### On the dependence of the volume per atom of SnC (P6_3mc) on strain along [11-20] under uniaxial stress

Calculations with SevenNet-0, run in SevenNet 0.13.0, are used to locate the strain along [11-20] under uniaxial stress at which the volume per atom of SnC (P6_3mc) comes to 16.32 Å³, with a tolerance of 0.01 Å³. Calculations are available at -1.6, -0.8, 0, +0.8 and +1.6 % and at no other settings.

The search opens with a run at 0 %, which gives 16.43 Å³. The value so far is too high. Since stretching a crystal usually gives it more volume, the next setting is −0.8 %, which gives 16.37 Å³. Fitting a straight line to the last two runs gives an estimate of about −1.47 % for the target. With −1.6 % as the nearest available setting, the result is 16.32 Å³. Here the result agrees with the target of 16.32 Å³ to within the tolerance, and the search closes after three runs.